Which of 14 crystals of the Cu3Au type that contain nickel has a formation energy of −0.4195 eV/atom, within 0.0200 eV/atom? The formation energy is calculated with MACE-MPA-0 in MACE, one candidate at a time. Here are the volumes per atom of all candidates, taken from earlier calculations.

```
candidate  volume per atom (Å³)
ZrNi3                      13.3
Ta3Ni                      15.9
Ni3Si                      10.8
NiW3                       14.6
NiIr3                      13.8
YNi3                       14.5
Al3Ni                      13.8
NiAg3                      16.3
Nb3Ni                      16.4
Ni3Sb                      12.9
AlNi3                      11.3
Ni3Sn                      12.9
MnNi3                      11.4
NiPt3                      14.6
```

Among crystals of the Cu3Au type that contain nickel, a larger volume per atom has mostly gone with a higher formation energy in earlier results. The search uses this to pick candidates.

1. For Ni3Sn, the first candidate, the result is −0.1842 eV/atom.
2. That is above the target, so the next candidate has a smaller volume per atom: Ni3Si, at 10.8 Å³. It gives −0.4426 eV/atom.
3. The linear estimate from the last two results is a volume per atom of about 11.0 Å³. The closest remaining candidate is AlNi3 (11.3 Å³). It gives −0.4262 eV/atom.

So this crystal meets the target −0.4195 eV/atom, and no further candidates need to be checked.